The aim here is to find the share of Bi replaced by Sb at which the film height of Bi2TeSe2 (single layer) reaches 7.23 Å, within 0.01 Å. The calculations use MACE-MPA-0 in MACE. The settings available for the runs were 0, 33.3, 50, 83.3 and 100 %, and no others.

Our first run is at 100 %, and it comes out at 7.11 Å. Our first run used the outermost setting there is, and the value it gave is too low. That leaves just one side to explore, so we move on to 50 %, which yields 7.20 Å.

The straight line through the last two points meets the target at roughly 33 %. At 33.3 %, the closest available setting, the result is 7.23 Å. That is close enough to the target of 7.23 Å, and the search stops after three runs.